### Finding the strain along a shortest lattice vector under uniaxial stress that gives Sb2Te2Se (single layer) a target electron affinity

We search for the strain along a shortest lattice vector under uniaxial stress that sets the electron affinity of Sb2Te2Se (single layer) to 4.41 eV within 0.01 eV. Each run uses r2SCAN in GPAW. Structural relaxation preceded these calculations and used PBE. Calculations are available only at 0, +1, +2 and +3 %.

We start at 0 %. This gives 4.33 eV. The first run used a setting at one end of the range and gave a value that is too low. Only settings on one side remain. The next run therefore uses +2 %, which gives 4.49 eV.

The last two runs define a straight line. This line meets the target at about +1.0 %. We use +1 %, the nearest available setting, and obtain 4.41 eV. This agrees with the target within the tolerance, and the search ends.

The following table records each run in the sequence in which it was carried out.

| strain (%) | electron affinity (eV) |
|---|---|
| 0 | 4.33 |
| 2 | 4.49 |
| 1 | 4.41 |